At which biaxial strain in the (100) plane does the mean nearest-neighbour distance of ZnCd2Te2Se (Imm2) come to 2.6806 Å? The tolerance is 0.0010 Å. To answer this, I ran r2SCAN calculations in VASP. Results can be computed for 0, +1, +2 and +3 %, but not for any other setting.

I started at +2 %. This gives 2.6905 Å. So far the result is too high. Since stretching a crystal usually moves its atoms apart, the next setting should be +1 %. The run with +1 % gives 2.6805 Å. This value is close enough to 2.6806 Å. No further runs are needed. Interpolation between the runs suggests that 2.6806 Å is reached exactly at about +1.01 %.